# Picking one of the crystals of space group R3m that contain cobalt by its density

In this example we search among 12 crystals of space group R3m that contain cobalt. The goal is a density of 7.9 g/cm³, within 0.2 g/cm³. We run SevenNet-l3i5 calculations in SevenNet, one candidate after another.

Here are the candidates with their mean atomic mass. These values are known in advance.

| candidate | mean atomic mass (u) |
|---|---|
| TaNbCo9Mo | 75.0 |
| CoPtRu2Si8 | 56.7 |
| Co2NiRu2 | 75.7 |
| CoNiRu2Si8 | 45.4 |
| Al2CoCu2 | 48.0 |
| Nb2Co9Mo | 67.7 |
| Mg2CoGeO4 | 30.5 |
| CoPdRu2Si8 | 49.3 |
| CoNi2Cu2 | 60.7 |
| Ti3NbCo8 | 59.0 |
| Co2Ni2Pt | 86.1 |
| Co2NiIrSi8 | 49.5 |

We can use earlier results for crystals of space group R3m that contain cobalt. In these, a higher mean atomic mass usually comes with a higher density. So the mean atomic mass helps us choose.

The first candidate is CoNiRu2Si8. Its density comes out as 5.4 g/cm³. The value lies below the target. The next candidate should have a higher mean atomic mass. CoNi2Cu2 has 60.7 u, and it gives 8.9 g/cm³. By a straight line through the last two points, the target lies near 56.3 u in mean atomic mass. CoPtRu2Si8 (56.7 u) is nearest and gives 6.4 g/cm³. A straight line through the last two results puts the target at a mean atomic mass of about 59.1 u. Of the remaining candidates, Ti3NbCo8 comes nearest (59.0 u), and it gives 7.9 g/cm³. That is a match. The crystal meets the target of 7.9 g/cm³, and the search ends after four runs.